The task is to find the share of Si replaced by Ge giving Si2N2O (Cmc2_1) a lattice parameter b of 5.5698 Å, to within 0.0100 Å. Runs are done with PBEsol in the unnamed code. At present, runs can be done only at 0, 25, 50, 75 and 100 %.

Starting at 100 % gives 5.7846 Å.

Result of the first run: too high, at the end of the range of settings. The search therefore continues on the one remaining side, with 50 %, which gives 5.6471 Å.

By a straight line through the last two points, the target lies near 22 %. At 25 %, the closest available, the result is 5.5761 Å.

The result meets the target of 5.5698 Å within tolerance, and the search is complete.

The table lists every run above in the order it was made.

| share replaced (%) | b (Å) |
|---|---|
| 100 | 5.7846 |
| 50 | 5.6471 |
| 25 | 5.5761 |